The aim here is to find the biaxial strain in the (0001) plane at which HfFe2 (P6_3/mmc) has a strain normal to the plane of -0.9 %, to within 0.2 %. The runs were done with PBEsol in VASP 6.6.1. Bear in mind that we can only look at -2, -1, +1 and +2 %, since those are the settings for which runs can be done here.

The first run, at -1 %, gives 0.8 %.

The value so far is too high. Since a crystal that is stretched in a plane usually gets thinner across it, the next setting to try is +1 %, which gives -0.8 %. This is within the tolerance of the target, so the search stops here after two runs.